This search runs through 13 films with (110) faces, one PBEsol calculation in VASP 6.6.1 at a time, until an electron affinity of 1.5 eV, within 0.1 eV, turns up.

Earlier work has calculated the band gap for all candidates. The table lists them.

```
candidate      crystal structure                     film  band gap (eV)
LaSO(110)                   Cmce                   10.7 Å          1.758
LaTaO4(110)               Cmc2_1                    7.6 Å          3.897
InP(110)             zinc blende                   16.6 Å          0.966
SnSeS(110)                  Imma                   10.6 Å          0.514
NaF(110)               rock salt                   13.1 Å          4.983
K2NaF3(110)                    –  11 Å, Na at the surface          4.720
BaO(110)               rock salt                   11.7 Å          1.681
Pb2TeSe(110)              Pmc2_1                   15.9 Å          0.265
NaAgCl2(110)              P4/mmm                   11.0 Å          1.364
CsKS(110)           half-Heusler                    5.5 Å          1.825
Ca2Ge3O8(110)               C2/m                    5.1 Å          3.075
Sn2IF3(110)                 Cmcm                   12.2 Å          2.635
HfSiO4(110)             I4_1/amd                   11.6 Å          4.563
```

Earlier results for films with (110) faces show that those with a larger band gap mostly have a smaller electron affinity. This trend guides the choice of candidates.

First up is InP(110), yielding 4.2 eV. Too high. We turn to LaTaO4(110), whose band gap is larger at 3.897 eV, and obtain 1.9 eV. On a straight line, the target sits at a band gap around 4.407 eV. We pick HfSiO4(110), whose band gap of 4.563 eV comes closest, and obtain 3.4 eV. HfSiO4(110) goes the wrong way, which shows that the band gap alone does not decide the outcome. We carry on. Since the value lies above the target, we choose NaF(110) for its larger band gap, 4.983 eV. Its result is 1.2 eV. A straight line through the last two results puts the target at a band gap of about 4.926 eV. Of the remaining candidates, K2NaF3(110) comes nearest with 4.720 eV, and it gives 1.5 eV. With that, the search finds its crystal and ends.